Screening crystals of space group P-6m2 by Fermi velocity

This search goes through 11 crystals of space group P-6m2 to find one with a Fermi velocity of 3.3 ×10⁵ m/s within 0.3 ×10⁵ m/s. Candidates are calculated one by one using LDA in VASP 6.6.1. Before starting, here is the mean atomic mass of every candidate, taken as known.

<table>
<tr><th>candidate</th><th>mean atomic mass (u)</th></tr>
<tr><td>InAu2Sn</td><td>156.9</td></tr>
<tr><td>ZrTiGe2</td><td>71.1</td></tr>
<tr><td>Ag3Bi</td><td>133.1</td></tr>
<tr><td>ZnGeN2</td><td>41.5</td></tr>
<tr><td>ZrTaN2</td><td>75.0</td></tr>
<tr><td>Ag3Sn</td><td>110.6</td></tr>
<tr><td>HfNbN2</td><td>74.9</td></tr>
<tr><td>Cu3Sn</td><td>77.3</td></tr>
<tr><td>SnPbAs2</td><td>118.9</td></tr>
<tr><td>VBC</td><td>24.6</td></tr>
<tr><td>TaMoC2</td><td>75.2</td></tr>
</table>

Among crystals of space group P-6m2, a higher mean atomic mass mostly goes with a higher Fermi velocity, according to earlier results. That helps us decide which candidate to try.

We start with Ag3Bi, which gives 8.8 ×10⁵ m/s. The value is above the target, so we go to a lower mean atomic mass. ZrTiGe2, with 71.1 u, gives 3.5 ×10⁵ m/s. This is the crystal we were looking for, so the search stops here.